Our aim is to find the biaxial strain in the (001) plane at which BiSbSeO2 (Cmmm) has a volume per atom of 17.47 Å³, within 0.03 Å³. To this end we carry out a series of MS1 calculations in VASP 6.6.1. The calculations, however, can be carried out only at -2.25, -1.5, -0.75 and 0 %, so any answer has to come from among these settings.

The search opens with a run at -2.25 %, which gives 17.28 Å³.

To correct a value that is too low, we use the fact that stretching a crystal usually gives it more volume. It points to -0.75 % as the next setting, for which we find 17.66 Å³.

A straight line through the last two runs reaches the target at about -1.50 %. The nearest available setting is -1.5 %, which gives 17.47 Å³.

The result therefore lies close enough to the target of 17.47 Å³, and we stop after three runs.